# Screening crystals that contain niobium for a target mean nearest-neighbour distance

Among 14 crystals that contain niobium, the aim is to find one with a mean nearest-neighbour distance of 2.85 Å, within 0.03 Å. The mean nearest-neighbour distance is calculated with PBE in SIESTA, one candidate at a time.

For each candidate the mean atomic mass is known in advance, as listed below.

```
candidate           mean atomic mass (u)
NbN (zinc blende)                   53.5
Ba2LaNbSe6 (C2/m)                   98.0
NbW2Si5Ge (I4mm)                    74.8
NbSi (Cmmm)                         60.5
Nb3W (Fm-3m)                       115.6
YNbMo2 (P2/m)                       93.4
TaNbC (P3m1)                        95.3
NbPb2BiO6 (P4/mmm)                  81.2
LuNbSiGeO8 (I-4m2)                  41.4
NbNiWMo (F-43m)                    107.8
NbMo (CsCl type)                    94.4
Li4TiNb3 (Im-3m)                    44.3
Hf2NbMoN4 (P-6m2)                   75.2
Hf2Ta2NbCN4 (Cm)                    88.0
```

Earlier work on crystals that contain niobium links the mean atomic mass to the mean nearest-neighbour distance. Where the mean atomic mass is higher, the mean nearest-neighbour distance is mostly larger as well. This guides the selection. For the first candidate, NbN, the mean nearest-neighbour distance is 2.07 Å. Too low a value calls for a higher mean atomic mass. The candidate NbNiWMo, with 107.8 u, is calculated next and gives 2.71 Å. The target lies above this value. The next crystal should have a higher mean atomic mass, and Nb3W, at 115.6 u, is chosen. Its result is 2.84 Å. This is the crystal that was looked for. No further candidate needs to be examined.